Search among crystals that contain samarium for a target net spin moment per atom

Among 12 crystals that contain samarium, which one has a net spin moment per atom of 1.899 μB, within 0.200 μB? PBEsol calculations in the unnamed code are run for one candidate at a time. The table below gives the density of states near the Fermi level of every candidate. These values come from earlier calculations.

| candidate | DOS within 0.2 eV of the Fermi level (states/eV per atom) |
|---|---|
| PaBa2SmO6 (Fm-3m) | 0.93 |
| Li2NdSm (Heusler) | 4.32 |
| SmGa3Pt (I-4m2) | 2.13 |
| SmCoAsF (P4/nmm) | 2.45 |
| NdSm (NiAs type) | 6.85 |
| Sm2AgAuSb4 (P-4m2) | 2.16 |
| NdSmZn2 (Heusler) | 3.85 |
| SmY (NiAs type) | 4.39 |
| NdSmMg2 (Heusler) | 4.09 |
| SmGd (NiAs type) | 4.78 |
| SmMn2Si2 (I4/mmm) | 2.05 |
| Sm2TeS2 (P-3m1) | 3.07 |

For crystals that contain samarium, density of states near the Fermi level and net spin moment per atom mostly rise together: a higher density of states near the Fermi level, a larger net spin moment per atom. This guides which candidate comes next. The first candidate is NdSm. Its net spin moment per atom is 5.291 μB. This is too high. The next candidate is NdSmZn2, whose density of states near the Fermi level is lower, at 3.85 states/eV per atom. It gives 2.448 μB. Linear estimate: a density of states near the Fermi level of about 3.27 states/eV per atom. Nearest remaining candidate: Sm2TeS2, with 3.07 states/eV per atom. Result: 2.001 μB. This is the crystal searched for. The search ends.